The question here is at which strain along [010] under uniaxial stress the volume per atom of Al5GaAs6 (Pmm2) reaches 23.00 Å³, within 0.02 Å³. I answered it with PET-OMAD-S calculations in UPET. I could run the calculations only at the following settings: -1, 0, +1 and +2 %.

My first calculation was made at +2 % and gave 23.09 Å³. It is known that stretching a crystal usually gives it more volume. Because the current value was too high, this pointed to 0 % as the next setting, and the run there gave 22.88 Å³. A linear estimate from the last two results puts the target near +1.1 %. I used the closest available setting, +1 %, which gave 22.99 Å³. This falls within the tolerance, and the search was complete.